Runs with PBEsol in Quantum ESPRESSO were carried out on K3Sb (Fm-3m) to find the biaxial strain in the (001) plane that gives a volume per atom of 35.90 Å³, within 0.03 Å³. Only the settings -3, -2, -1 and 0 % are available for the runs.

A first run was made at -3 %, giving 35.74 Å³. Because stretching a crystal usually gives it more volume, a value that is too low indicates on which side the next setting should lie. The run is therefore made with -2 %. It gives 35.89 Å³. The result lies within the tolerance of the target, and no further runs are made. In total, two runs were required.